For ZnTe (wurtzite), the biaxial strain in the (11-20) plane that gives a band gap of 1.43 eV within 0.02 eV is determined with HLE17, using VASP. Structural relaxation had been carried out separately, with HSE06, prior to these calculations. The available settings are limited to 0, +1, +2 and +3 %.

A first run is made at +1 % and gives 1.71 eV. This is too high, and one run does not show which way to go, so a second run is made at 0 %. It gives 1.84 eV.

By linear estimate, the target should be reached at about +3.2 %. The next run is therefore made at +3 %, which gives 1.44 eV. With this, 1.43 eV is reached within the tolerance, and no further setting is tried.